Which of 9 films with (100) faces has an ionisation energy of 7.8 eV, within 0.1 eV? The ionisation energy is calculated for one candidate at a time with r2SCAN in GPAW 26.7.0. Previously calculated band gap for each candidate:

| candidate | crystal structure | film | band gap (eV) |
|---|---|---|---|
| KHF2(100) | I4/mcm | 14.0 Å | 7.816 |
| Al2CuAsSe2(100) | I-4m2 | 3.9 Å | 1.210 |
| ZrO2(100) | C2/m | 6.3 Å | 4.815 |
| Si3Ge(100) | Pmn2_1 | 3.9 Å, H-capped | 3.212 |
| CsAuO(100) | Cmcm | 5.8 Å | 1.891 |
| CdPb2S3(100) | Immm | 4.0 Å | 2.218 |
| Al4GaSb5(100) | Imm2 | 8.7 Å | 1.019 |
| Ag3PS4(100) | Pmn2_1 | 11.3 Å | 2.141 |
| ZnSn2O3(100) | C2/m | 4.4 Å | 0.950 |

For films with (100) faces, previous results link a larger band gap to a higher ionisation energy in most cases, which informs the next choice. The search starts with CsAuO(100), which gives 2.8 eV. Since the value is below the target, a candidate with a larger band gap follows: KHF2(100), at 7.816 eV. Result: 8.7 eV. This is too high, so the next candidate has a smaller band gap: ZrO2(100), with 4.815 eV. It gives 7.8 eV. The target value 7.8 eV is met by this crystal, and the search stops.